Using r2SCAN+rVV10 in VASP, candidates among 9 crystals of space group P4/mmm that contain sulfur are calculated one by one until one has a minimum direct gap within 0.100 eV of 0.453 eV.

Earlier calculations give the following values of mean nearest-neighbour distance for the candidates.

<table>
<tr><th>candidate</th><th>mean nearest-neighbour distance (Å)</th></tr>
<tr><td>Cd2SO</td><td>2.5176</td></tr>
<tr><td>Pb2SeS</td><td>3.0169</td></tr>
<tr><td>Mg2SO</td><td>2.3707</td></tr>
<tr><td>Mg2SeS</td><td>2.6584</td></tr>
<tr><td>Ca2SO</td><td>2.6605</td></tr>
<tr><td>Pb4Se3S</td><td>3.0250</td></tr>
<tr><td>SrMgS2</td><td>2.8423</td></tr>
<tr><td>Sr2SO</td><td>2.8355</td></tr>
<tr><td>Ba2SO</td><td>3.0207</td></tr>
</table>

Earlier results for crystals of space group P4/mmm that contain sulfur show that those with a larger mean nearest-neighbour distance mostly have a smaller minimum direct gap. This guides the choice of the next candidate.

For Mg2SeS, the first candidate, the calculation gives 2.901 eV.

Above the target: a larger mean nearest-neighbour distance is needed, and Pb4Se3S, at 3.0250 Å, gives 0.524 eV.

Here the crystal meets the target of 0.453 eV, and no further candidates need checking.